LiAlO2 (R-3m): setting the mean nearest-neighbour distance by biaxial strain in the (0001) plane

Our goal here: a mean nearest-neighbour distance of 1.968 Å for LiAlO2 (R-3m), within 0.002 Å, by choosing the right biaxial strain in the (0001) plane. All runs are done with SevenNet-0 in SevenNet 0.13.0. Runs can only be done at the following settings: -1, 0, +1 and +2 %.

The first setting is 0 %, which gives 1.980 Å. The result so far is too high. Since stretching a crystal usually moves its atoms apart, the next run uses −1 %, which gives 1.969 Å. This is within the tolerance of the target, so the search stops here.